# Determination of the strain along [100] under uniaxial stress at which Ta2NbVO10 (Pm) attains a given density

For Ta2NbVO10 (Pm), the density depends on the strain along [100] under uniaxial stress. The aim is to find the setting that gives 5.63 g/cm³ within a tolerance of 0.01 g/cm³, and PBE calculations in VASP are used for this. Calculations can be carried out at the following settings only: 0, +1, +2 and +3 %.

A starting value of 5.73 g/cm³ is obtained at 0 %. It is known that stretching a crystal usually lowers its density. With the current value too high, the setting is therefore moved to +2 %, and 5.66 g/cm³ is obtained. The linear estimate from the last two runs is about +2.9 %. Since +3 % is the nearest available setting, it is chosen, and it gives 5.62 g/cm³. This value is accepted, as it lies within the tolerance of the target.